This part of the data set asks at which strain along [0001] under uniaxial stress the mean nearest-neighbour distance of AlCu (R-3m) reaches 2.640 Å, within 0.002 Å. The answer comes from calculations with PW91 in SIESTA 5.4.2. The data set contains runs for -1.2, 0, +1.2 and +2.4 %, and for no other settings.

The first setting tried is 0 %, and the result is 2.607 Å. The value so far is too low. Since stretching a crystal usually moves its atoms apart, the next run uses +2.4 %, which gives 2.640 Å. This meets the target of 2.640 Å within the tolerance. The search took two runs in total.